Which of the crystals of two elements has the desired band gap

This section searches 10 crystals of two elements for one with a band gap of 2.63 eV, to within 0.20 eV. Candidates are calculated one at a time with HSE06+D3(BJ)-ATM in the unnamed plane-wave code. The crystal structures used here had been relaxed beforehand with PBEsol.

The mean atomic mass of every candidate is already known and is listed in the following table.

| candidate | structure | mean atomic mass (u) |
|---|---|---|
| Ga2O3 | Pbcn | 37.5 |
| PtAs2 | Pa-3 | 115.0 |
| AuBr | I4_1/amd | 138.4 |
| SrCl2 | fluorite | 52.8 |
| In2O3 | Pbcn | 55.5 |
| RuAs2 | Pnnm | 83.6 |
| Sc2O3 | Pbcn | 27.6 |
| AlN | wurtzite | 20.5 |
| AuCl | I4_1/amd | 116.2 |
| PtP2 | Pa-3 | 85.7 |

Earlier results suggest a useful rule for crystals of two elements: where the mean atomic mass is higher, the band gap is mostly smaller. The search followed this rule in choosing candidates. Starting with AlN, the calculated band gap is 5.54 eV. With the result too high, RuAs2 is chosen next for its higher mean atomic mass of 83.6 u. It gives 1.02 eV. The last two results define a straight line that reaches the target at a mean atomic mass of about 61.1 u. Of the candidates not yet calculated, In2O3 (55.5 u) is closest, and its result is 2.48 eV. Since this lies within the tolerance, the crystal in question is the one sought, and the search stops after three runs.